To find the biaxial strain in the (001) plane that gives BaTe (rock salt) a phonon-limited electron mobility at 300 K normal to the strained plane of 51.00 cm²/(V s) within 0.40 cm²/(V s), I ran a series of PBEsol calculations with Quantum ESPRESSO 7.5. The mobility also draws on other calculations: HSE06 bands from VASP, and GGA electron–phonon couplings from Quantum ESPRESSO. Only a fixed set of settings could be run, namely -2, -1, 0, +1 and +2 %.

The starting point was 0 %, where the value came out as 56.42 cm²/(V s). The result lay above the target, and with only one run the direction was unclear. A run at -1 % gave 58.45 cm²/(V s). A straight line through the last two runs reaches the target at about +2.7 %. The nearest available setting is +2 %, and it gave 50.90 cm²/(V s). With this value inside the tolerance, I ended the search, having made three runs.

For reference, every run mentioned in this article appears in the table below, in the sequence in which it was made.

| strain (%) | phonon-limited electron mobility at 300 K normal to the strained plane (cm²/(V s)) |
|---|---|
| 0 | 56.42 |
| -1 | 58.45 |
| 2 | 50.90 |